# A target volume per atom among crystals with the rock-salt structure

Here we have 9 crystals with the rock-salt structure, and we want the one whose volume per atom is 22.687 Å³, give or take 0.600 Å³. The volume per atom of each candidate gets calculated with PBE+SOC in VASP, one after the other.

What we have to start with is the mean atomic mass of each one:

```
candidate  mean atomic mass (u)
HfB                       94.65
HfC                       95.25
HfN                       96.25
GeTe                     100.11
YAs                       81.91
SnSe                      98.84
GeSe                      75.80
MgO                       20.15
PbSe                     143.09
```

Going by earlier results for crystals with the rock-salt structure, those whose mean atomic mass is higher mostly have a volume per atom that is larger. That steers the next pick.

Our first calculation is for YAs, which comes to 24.717 Å³. The value is too high. A crystal with a lower mean atomic mass is taken next, GeSe (75.80 u), and gives 22.730 Å³. Here we have it: this crystal is the one we wanted.